At which biaxial strain in the (001) plane does the density of WMoS4 (Pm) reach 6.39 g/cm³? We allow a tolerance of 0.01 g/cm³ and find the answer with PBE+D3(BJ) calculations in GPAW 26.7.0. It helps to know from the start that runs are possible only at 0, +0.75, +1.5 and +2.25 % and at no setting in between.

The first run, at 0 %, gives 6.54 g/cm³. Let us use what we know from physics. The current value is too high, and stretching a crystal usually lowers its density. That points us toward +1.5 %, and the calculation gives 6.40 g/cm³. This is within the tolerance, so we stop. In total the search needed two runs.